We want to find the biaxial strain in the (010) plane at which CaZn3O4 (Amm2) attains an in-plane stress of 1.8 GPa, to within 0.3 GPa. This is done with a series of calculations using MACE-MPA-0+D3(BJ) in MACE. Runs can be made at -2, -1, +1 and +2 %, but not at values in between or beyond these.

A first calculation at −2 % returns −3.5 GPa. The result up to this point is too low. It is known that more stretching needs more tensile stress, so the setting has to be shifted accordingly, and with −1 % the calculation gives −1.7 GPa.

From the last two points, a straight line hits the target at about +0.9 %. Running at +1 %, as close as the settings allow, yields 1.7 GPa. This meets the target of 1.8 GPa within the tolerance, and so the search is finished.